Biaxial strain in the (0001) plane as a control on the effective hole mass of SiC (P6_3mc)

The task is to find the biaxial strain in the (0001) plane at which SiC (P6_3mc) has an effective hole mass of 0.745 mₑ, to within 0.006 mₑ. The calculations use PBEsol in GPAW. The calculations can be set up for the following settings and no others: -2, -1, 0, +1 and +2 %.

The first run, at +1 %, gives 0.615 mₑ. Since the value is too low and the direction is unknown, we try -1 %. This gives 0.730 mₑ. The last step went the right way but not far enough. The next run, at -2 %, gives 0.746 mₑ. The value is close enough to the target, so the search ends after three runs.